Which of 11 crystals of space group Cmcm has a formation energy of -0.2124 eV/atom, within 0.0400 eV/atom? We calculate the formation energy with LDA in Quantum ESPRESSO 7.5, one candidate at a time. Earlier calculations provide the following values of the mean nearest-neighbour distance for the candidates.

```
candidate  mean nearest-neighbour distance (Å)
HfSi                                    2.5305
TiNi                                    2.4829
MoSiGe                                  2.6026
ZrSi                                    2.5612
LaSi6                                   2.4553
TiSi2                                   2.4664
BaFe2S3                                 2.2861
MgSn2O5                                 2.0027
TiSi                                    2.4363
WSiGe                                   2.6116
InBiO4                                  2.0204
```

Among crystals of space group Cmcm, a larger mean nearest-neighbour distance mostly goes with a higher formation energy, as earlier results show. The search uses this to choose its candidates.

We begin with ZrSi and obtain -1.0292 eV/atom.

The value falls short, so the search moves to a larger mean nearest-neighbour distance. WSiGe, at 2.6116 Å, returns -0.2103 eV/atom.

With this result, the search has found the crystal it needs.